# The biaxial strain in the (001) plane that gives LiYO2 (P2_1/c) a chosen volume per atom

At which biaxial strain in the (001) plane does the volume per atom of LiYO2 (P2_1/c) reach 13.33 Å³? A deviation of 0.03 Å³ is allowed. The runs use PBE in VASP. The settings at which a calculation may be performed are restricted to -2.4, -1.2, 0, +1.2 and +2.4 %.

A first calculation at 0 % gives 13.18 Å³. So far the result was too low. It is known that stretching a crystal usually gives it more volume. That pointed to +2.4 % as the next setting. The run gave 13.53 Å³.

Draw a straight line through the last two results. It meets the target near +1.0 %. The closest setting is +1.2 %, which gives 13.35 Å³. This result is within the tolerance. In total the search used three runs.